For Na (hcp), we search for the share of Na replaced by Mg that gives a lattice parameter c of 5.2201 Å within 0.0300 Å, calculating each setting with PBEsol in ABINIT. Keep in mind that calculations are available only at 16.7, 66.7, 83.3 and 100 %, so the answer has to be one of these settings.

The first run, at 100 %, gives 5.1494 Å.

A value that is too low at an extreme setting leaves only one direction open. Accordingly, 66.7 % was examined next, and it gave 5.2962 Å.

A straight line through the last two runs reaches the target at about 84 %. The nearest available setting is 83.3 %, which gives 5.2332 Å.

This meets the target of 5.2201 Å within the tolerance, so no further runs are needed.

The table below lists all runs described above, in the order in which they were made.

\begin{tabular}{lr}
\hline
share replaced (\%) & c (Å) \\
\hline
100 & 5.1494 \\
66.7 & 5.2962 \\
83.3 & 5.2332 \\
\hline
\end{tabular}